Selecting a crystal from films with (100) faces by its ionisation energy

Which of 8 films with (100) faces has an ionisation energy of 5.657 eV, within 0.040 eV? The ionisation energy is calculated for one candidate at a time with PBE+rVV10L in VASP 6.6.1. The calculations start from structures that were relaxed earlier with PBEsol.

Before the search begins, the band gap of each candidate is taken from earlier calculations and listed in the table that follows.

```
candidate        crystal structure                    film  band gap (eV)
LiInO2(100)               I4_1/amd                   6.5 Å           1.85
AlGa2SbAs2(100)               Imm2                   8.3 Å           0.69
SiGe3Sn2(100)                 Imm2         8.3 Å, H-capped           0.44
Ga3SbAs2(100)                 Imm2                   8.3 Å           0.81
KMgBi(100)                       –   7 Å, K at the surface           0.33
KMg3Tl2Bi3(100)                  –  7 Å, Tl at the surface           0.24
AlGaInAs3(100)                Imm2                   8.2 Å           0.93
Ca2SnO4(100)                  Pbam                   8.6 Å           1.57
```

Previous results for films with (100) faces point to a common trend, in which candidates with a larger band gap mostly have a higher ionisation energy. This trend is used to pick the next candidate.

1. For the first candidate, AlGaInAs3(100), the calculation gives 4.999 eV.
2. Since the value is too low, a candidate with a larger band gap is chosen next. This is Ca2SnO4(100), whose band gap is 1.57 eV, and its result is 5.630 eV.

This crystal is the one that was looked for, so the search ends here.